# Biaxial strain in the (0001) plane as a control parameter for the strain normal to the plane of LaMg2Ni9 (R-3m)

For LaMg2Ni9 (R-3m), the biaxial strain in the (0001) plane required to bring the strain normal to the plane to -0.3 %, within 0.1 %, was established by a series of PET-OMat-S calculations with UPET. Runs can be performed only at the settings -1, -0.5, +0.5 and +1 %, and no intermediate values are accessible.

At -0.5 %, a value of 0.4 % was obtained. The value obtained so far was too high. Since a crystal that is stretched in a plane usually gets thinner across it, the search moved to +0.5 %, which gave -0.3 %. The deviation from the target of -0.3 % is smaller than the tolerance, and the search was stopped at this point.